The goal is a density of 4.78 g/cm³, within 0.01 g/cm³, for AlMo4S8 (F-43m), and the setting we vary is the biaxial strain in the (001) plane. All runs use MACE-MPA-0 in MACE 0.3.16. Runs are only possible at the following settings: -1.5, -0.75, 0, +0.75 and +1.5 %.

Starting from 0 %, the result is 4.70 g/cm³. Our current value is too low. Physics points the way here: stretching a crystal usually lowers its density. Following that, we moved to −1.5 % and obtained 4.78 g/cm³. With that, the result sits within the tolerance of the target, and the search closes after two runs.